The 11 films with (110) faces that contain germanium are searched for a surface energy of 1.05 J/m², within 0.05 J/m², by calculating one candidate at a time with SevenNet-l3i5 in SevenNet 0.13.0.

For each candidate, the mean nearest-neighbour distance from earlier calculations is as follows.

| candidate | crystal structure | film | mean nearest-neighbour distance (Å) |
|---|---|---|---|
| CoGe(110) | C2/m | 10.6 Å | 2.3795 |
| W3Si4Ge2(110) | C2/m | 7.6 Å | 2.5235 |
| ZnRu2Ge(110) | P4/mmm | 6.3 Å | 2.5862 |
| NbWGe4(110) | C2/m | 12.4 Å | 2.6389 |
| WSiGe(110) | I4mm | 11.6 Å | 2.5936 |
| Ca2Ge3O8(110) | C2/m | 10.3 Å | 1.9018 |
| Li2GeO3(110) | Cmc2_1 | 14.3 Å | 1.8099 |
| ScTaGe4(110) | F222 | 6.7 Å | 2.5991 |
| In2Ge2O7(110) | C2/m | 15.9 Å | 1.8405 |
| CdGeP2(110) | I-42d | 8.1 Å | 2.3836 |
| CsRbGeF6(110) | F-43m | 12.7 Å | 2.1032 |

In earlier results for films with (110) faces that contain germanium, the surface energy is mostly higher where the mean nearest-neighbour distance is larger. Candidates are chosen accordingly. The first candidate is CsRbGeF6(110), with a surface energy of 0.14 J/m². Since the value is too low, the search moves to a larger mean nearest-neighbour distance: NbWGe4(110) (2.6389 Å), giving 1.04 J/m². This crystal meets the target 1.05 J/m² within the tolerance and ends the search after two runs.